## The share of Sr replaced by Ba required for a target mean nearest-neighbour distance of Sr2NbAlO6 (P4/mmm)

For Sr2NbAlO6 (P4/mmm), the share of Sr replaced by Ba is sought at which the mean nearest-neighbour distance comes to 2.1192 Å within 0.0030 Å. The runs use r2SCAN in VASP 6.6.1. Calculations are available only at the following settings: 0, 25, 50, 75 and 100 %.

A first run is made at 100 %. It gives 2.1342 Å. Because the first setting lay at the limit of the range and the value came out too high, only one side is left to search. The run at 50 % gives 2.1116 Å. The last two runs, joined by a straight line, meet the target at about 67 %. The run at 75 %, the nearest available, gives 2.1195 Å. That meets the target: at 75 % the value is 2.1195 Å, after three runs.